We screened 10 crystals of space group P4mm for a mean nearest-neighbour distance of 2.081 Å, within 0.020 Å, by calculating one candidate at a time with PBE+D3(BJ) in GPAW.

The mean atomic mass, already known for every candidate, is listed in the following table.

| candidate | mean atomic mass (u) |
|---|---|
| CaZrI2O2 | 69.52 |
| SrZrI2O2 | 77.44 |
| SrZrBr2O2 | 61.77 |
| MgTiO3 | 24.03 |
| Ba2GaAuBr8 | 98.38 |
| BaZrI2O2 | 85.73 |
| KNbSb2O6 | 47.15 |
| ZnSnO2 | 54.02 |
| CdPbO2 | 87.90 |
| AgSbBr2F2 | 71.24 |

For crystals of space group P4mm, earlier results indicated that the mean nearest-neighbour distance was mostly larger when the mean atomic mass was higher. The choice of candidates followed this trend.

The search started with Ba2GaAuBr8 and obtained 2.830 Å.

Since the value exceeded the target, the next candidate was chosen with a lower mean atomic mass. The calculation for KNbSb2O6 (47.15 u) yielded 2.078 Å.

This value fell within the tolerance, so the crystal was accepted and the search was concluded.